The question is at which strain along [010] under uniaxial stress the uniaxial stress of W4Mo3 (Fmm2) reaches -7.631 GPa, within 0.800 GPa. It is answered by calculations with rSCAN in VASP. At settings other than -2, -1, +1 and +2 %, no runs could be done.

A first run is made at +2 %. It gives 7.601 GPa. It is known that more stretching needs more tensile stress. With the current value too high, the search therefore moves to +1 %, where the result is 3.917 GPa. By a linear estimate based on the last two runs, the target lies at about -2.1 %. The next run is therefore at -2 %, with the result -7.630 GPa. This lies within the tolerance, and the search ends after three runs.